Among 11 crystals of space group Imm2, we seek one whose maximum zone-centre phonon frequency without LO shift is 217.55 cm⁻¹, to within 20.00 cm⁻¹. Each candidate is calculated in turn with r2SCAN, using the unnamed code. The mean nearest-neighbour distance of each candidate is known from earlier calculations and is listed in the following table.

```
candidate  mean nearest-neighbour distance (Å)
Cd2HgS3                                   2.55
Cd2HgSeS2                                 2.57
Ga2InP3                                   2.39
In3Sb2P                                   2.66
BaSrHf2O6                                 2.19
MgCdHg3S5                                 2.53
ZnCdHgS3                                  2.45
YScAl2O6                                  1.93
In2Se2S                                   2.49
Ga2InSb3                                  2.68
Hg3TeSeS                                  2.66
```

Among crystals of space group Imm2, a larger mean nearest-neighbour distance has mostly gone together with a lower maximum zone-centre phonon frequency without LO shift in earlier results. We use this tendency to choose among the candidates.

The search starts at YScAl2O6, whose calculated maximum zone-centre phonon frequency without LO shift is 777.14 cm⁻¹.

The value lies above the target, which points to a crystal with a larger mean nearest-neighbour distance. For MgCdHg3S5, with 2.53 Å, the result is 347.33 cm⁻¹.

As the result is too high, we proceed to In3Sb2P, whose mean nearest-neighbour distance of 2.66 Å is larger. The calculation gives 303.32 cm⁻¹.

Too high a value calls for a larger mean nearest-neighbour distance. The next candidate is Ga2InSb3, at 2.68 Å, and it yields 215.68 cm⁻¹.

The value is within the tolerance of the target, and this crystal is the one sought.